# Finding the pressure that gives S (R-3) a chosen mean nearest-neighbour distance

The aim is to find the pressure at which S (R-3) has a mean nearest-neighbour distance of 2.030 Å, within 0.001 Å. The runs were made with HSE06+D3 in VASP. For this question the available settings are 0, 2, 4 and 8 GPa. No other values can be computed.

A first run is made at 0 GPa. It gives 2.044 Å.
It is known that pressure usually brings the atoms closer together. As the value obtained so far is too high, the search moves to 4 GPa, and the result there is 2.036 Å.
A straight line through the last two runs reaches the target at about 7.0 GPa. The nearest available setting is 8 GPa, which gives 2.029 Å.
This is close enough to the target to fall within the tolerance, and the search finishes with three runs.